NbSnS4 (P2/m): finding the share of S replaced by Se that gives a chosen formation energy

I looked for the share of S replaced by Se at which NbSnS4 (P2/m) has a formation energy of -0.682 eV/atom, allowing 0.010 eV/atom either way, and used PBE+D3(BJ) in GPAW 26.7.0 for every run. The settings are limited to 0, 25, 50, 75 and 100 %, so any run has to use one of them.

The search began at 100 %, with a result of -0.537 eV/atom.
The first run, made at the limit of the available settings, produced a value that was too high. All remaining candidates therefore lay on one side of it, and of these I took 50 %, which gave -0.659 eV/atom.
Closer, but not yet there. Going further, to 0 %, gave -0.777 eV/atom.
Since the target falls between the runs at 0 % and 50 %, I chose 25 %, between the two. It gave -0.718 eV/atom.
This search ended without a match. 25 % and 50 % are next to each other among the available settings, and their results enclose -0.682 eV/atom, yet both fall outside the tolerance. I record 50 % as the closest, with -0.659 eV/atom. Interpolating linearly between them puts the target at about 40 %.